Tuning the density of AlN (rock salt) by share of Al replaced by In

For AlN (rock salt), the density should reach 6.9 g/cm³, give or take 0.2 g/cm³. The setting varied is the share of Al replaced by In, and each run uses PBE+D3 in VASP. Runs are available only at the following settings: 0, 25, 50, 75 and 100 %.

At 75 %, the starting point, the result is 7.5 g/cm³.

Since the result lies above the target and one run says nothing about the trend, a second run is made at 100 %. It yields 8.4 g/cm³.

A linear estimate from the last two runs points to about 58 %. The run is made at 50 %, the nearest available setting, and yields 6.5 g/cm³.

No setting meets the tolerance. The target of 6.9 g/cm³ lies between the results for 50 % and 75 %, but neither is close enough. The closest is 50 %, with 6.5 g/cm³. A straight line between the two results reaches 6.9 g/cm³ at about 60 %.